Searching among crystals that contain strontium for a target minimum direct gap

In this section I try to find which of 12 crystals that contain strontium has a minimum direct gap of 2.36 eV to within 0.10 eV, calculating the minimum direct gap of one candidate after another with vdW-DF-cx in SIESTA.

For each of the candidates, the formation energy had already been calculated previously, and the values are listed below.

```
candidate              formation energy (eV/atom)
SrCaHf2O6 (P4/mmm)                          −3.55
Sr2PH (P3m1)                                −0.91
SrMgGe (half-Heusler)                       −0.51
BaSrTi2O6 (Amm2)                            −3.51
CsSrF3 (R-3c)                               −3.71
Sr3SeO2 (I4/mmm)                            −2.55
BaSrHf2O6 (Amm2)                            −3.75
Sr2ZnCu2S2O2 (I4/mmm)                       −1.72
SrCaSn2O6 (P4/mmm)                          −2.26
Sr2TaBiO6 (R-3)                             −2.88
SrHf2PbO6 (P4/mmm)                          −3.21
SrZr2PbO6 (P4/mmm)                          −3.13
```

For crystals that contain strontium, earlier results indicate that a higher formation energy usually goes together with a smaller minimum direct gap. This helped in deciding which candidate to try.

The first candidate is SrHf2PbO6, whose minimum direct gap comes out as 3.18 eV. Since the result is too high, I chose a crystal with a higher formation energy next, namely Sr2TaBiO6 (−2.88 eV/atom), and it gives 2.42 eV. This meets the target of 2.36 eV within the tolerance, so the search ends with this crystal after two runs.